**AlB2 (P6/mmm): finding the thickness of a film with (10-11) faces that gives the wanted mean nearest-neighbour distance**

We calculate the mean nearest-neighbour distance of AlB2 (P6/mmm) with r2SCAN+D3(BJ)-ATM in the unnamed code at several values of the thickness of a film with (10-11) faces, and stop when it reaches 1.880 Å within 0.001 Å. We restrict the search to 6.1, 10.2, 14.2 and 18.3 Å, since the setup allows runs at these settings only.

Our first run uses 14.2 Å and returns 1.901 Å.

This is too high, and one run does not show which way to go, so we make a second run at 18.3 Å. It gives 1.908 Å.

The direction is wrong, so the next run is at 10.2 Å, on the opposite side. It yields 1.890 Å.

The change goes the right way but does not reach the target yet. A run further on, at 6.1 Å, gives 1.880 Å.

That meets the tolerance, and the search for 1.880 Å ends here.